For Hf3Nb2C5 (R-3m), I searched for the pressure that gives a density of 11.061 g/cm³, within 0.020 g/cm³. The runs used r2SCAN in the unnamed plane-wave code. At the moment the only settings I can compute are 0, 2.5, 5 and 10 GPa.

At 0 GPa, the first result is 10.861 g/cm³. Right now the value is too low. Since pressure raises the density, I moved to 2.5 GPa. The value there is 10.959 g/cm³.

A linear estimate through the last two runs points to about 5.1 GPa. 5 GPa is the nearest setting available, and it gives 11.055 g/cm³. So the answer is 5 GPa, where the result is 11.055 g/cm³. The search took three runs.